Setting the volume per atom of Li (bcc) by varying the share of Li replaced by Na

The question is which share of Li replaced by Na gives Li (bcc) a volume per atom of 32.5 Å³, with a tolerance of 0.8 Å³. PBE calculations in VASP settle it. The choice is limited to 0, 25, 75 and 100 %, since calculations are possible at these settings and at no others.

The search begins at 25 %, with a result of 24.4 Å³. The value is too low. One run gives no direction, so the next run is at 0 %, giving 20.4 Å³. A straight line through the last two runs reaches the target at about 76 %. The nearest available setting, 75 %, gives 32.3 Å³. This is within the tolerance. The search is complete after three runs.

For reference, the runs described so far are listed below in the order of their execution.

```json
[
  {"share replaced (%)": 25, "volume per atom (Å³)": 24.4},
  {"share replaced (%)": 0, "volume per atom (Å³)": 20.4},
  {"share replaced (%)": 75, "volume per atom (Å³)": 32.3}
]
```